## Which of the crystals of space group P31m has the wanted minimum direct gap

One at a time, 12 crystals of space group P31m are calculated with PBEsol in Quantum ESPRESSO 7.5 until one has a minimum direct gap of 1.41 eV, within 0.08 eV. The table lists the volume per atom for each candidate, taken from earlier calculations.

| candidate | volume per atom (Å³) |
|---|---|
| AlGa5P6 | 20.135 |
| ScAl2Ga3N6 | 11.485 |
| AlGa5As6 | 22.733 |
| Ga5InN6 | 11.974 |
| Mg5ZnO6 | 11.852 |
| Y2Ga3InN6 | 14.144 |
| AlGa5N6 | 11.229 |
| Sc2AlGa3N6 | 12.090 |
| ScAl2B3N6 | 8.779 |
| ScAl2In3N6 | 13.430 |
| Sc6AsN5 | 15.438 |
| Al3Ga2BN6 | 9.858 |

Earlier results suggest a rule for crystals of space group P31m. Those with a larger volume per atom mostly show a smaller minimum direct gap, and the next candidate is picked accordingly. Mg5ZnO6 is calculated first and gives 2.94 eV. That is too high, so next comes a crystal with a larger volume per atom: AlGa5P6, at 20.135 Å³. It gives 1.42 eV. This crystal is the one sought. The search is complete after two runs.